The goal is a mean nearest-neighbour distance of 2.003 Å for ZnSnO3 (R3c), within 0.001 Å. We look for the biaxial strain in the (11-20) plane that gives it. The runs use PBEsol in VASP 6.6.1. There are runs at -0.75, 0, +0.75 and +1.5 %. Those are the only settings we can use.

First try: 0 %. That gives 2.009 Å.

Right now we are too high. From physics, stretching a crystal usually moves its atoms apart. So the next run should use -0.75 %. That run gives 2.003 Å. The target of 2.003 Å is met. The setting is -0.75 %, with 2.003 Å.